## Setting the lattice parameter a of SiGeO4 (P-3m1) by variation of pressure

The aim is to find the pressure that brings the lattice parameter a of SiGeO4 (P-3m1) to 5.3919 Å, within a tolerance of 0.0050 Å. The calculations are carried out with PBE in VASP. No settings other than 0, 2, 4 and 6 GPa could be computed in this series.

The first run, at 6 GPa, gave 5.3553 Å.
The present result is too low, and because pressure usually shortens the lattice parameters, the appropriate side of the range is clear. The next run, at 4 GPa, returned 5.3813 Å.
The change was in the right direction but insufficient, so the setting was moved further, to 2 GPa. It gave 5.4088 Å.
The target of 5.3919 Å is bracketed by the results for 2 GPa and 4 GPa, which are neighbours among the available settings. Both miss the tolerance, so no setting is accepted. The result for 4 GPa is the closest, at 5.3813 Å. By linear interpolation the target would be reached at about 3.2 GPa.